The question here is at which shear strain between [100] and [010] the band gap of Y3Sc2InN6 (Pm) reaches 0.495 eV, within 0.005 eV. We answer it with PBE calculations in SIESTA 5.4.2. Before these calculations, all structures were relaxed with PBEsol. The available settings are limited to 0, +1.8, +3.6 and +5.4 %.

Starting at 0 %, the result is 0.550 eV.

The first run already used a setting at one end of the range, and its result came out too high. That leaves only the settings on one side, so the next run uses +3.6 %, which gives 0.496 eV.

The result falls within the tolerance, so the search is finished after two runs.